The task is to find the strain along [001] under uniaxial stress that puts the minimum direct gap of SrSi6N8 (Imm2) at 3.646 eV, with a tolerance of 0.007 eV. We calculate with PBEsol, using VASP. The available settings are -4.5, -3, -1.5 and 0 %. There are no runs at any other setting.

Starting point: 0 %, which gives 3.505 eV. Too low at an extreme setting means the search can only move one way. The next run uses −3 % and returns 3.592 eV. Draw a straight line through the last two points: it hits the target near −4.9 %. We take −4.5 %, the closest setting, and get 3.647 eV. That is close enough to 3.646 eV, within the tolerance, so the search ends after three runs.